### Reaching a chosen density in Ti3Nb2C2N3 (Imm2) by adjusting share of Ti replaced by Hf

The question here concerns Ti3Nb2C2N3 (Imm2): what share of Ti replaced by Hf brings its density to 11.26 g/cm³, give or take 0.20 g/cm³? Calculations with r2SCAN, carried out in VASP, provide the answer. In answering it, we can draw only on calculations at 0, 33.3, 66.7 and 100 %, the settings at which runs are possible.

Starting at 66.7 %, we obtain 9.81 g/cm³. The value so far lies below the target. Since one run cannot show the direction to go, we try 100 % next and obtain 11.37 g/cm³. That is within the tolerance around the target of 11.26 g/cm³, which brings the search to an end. The runs, interpolated, put the setting for exactly 11.26 g/cm³ at approximately 97.7 %.